This search looks for the pressure at which the density of Ba2NbSnO6 (P4/mmm) comes to 6.80 g/cm³, within 0.04 g/cm³, using PBE in VASP 6.6.1. Our setup supports runs at 0, 5, 10 and 15 GPa only.

The first run, at 0 GPa, gives 6.51 g/cm³.

Because pressure raises the density, a result that is too low points to 5 GPa as the next setting. That run gives 6.81 g/cm³.

That is within the tolerance, which ends the search after two runs.

By interpolation, the runs give about 4.83 GPa as the setting for exactly 6.80 g/cm³.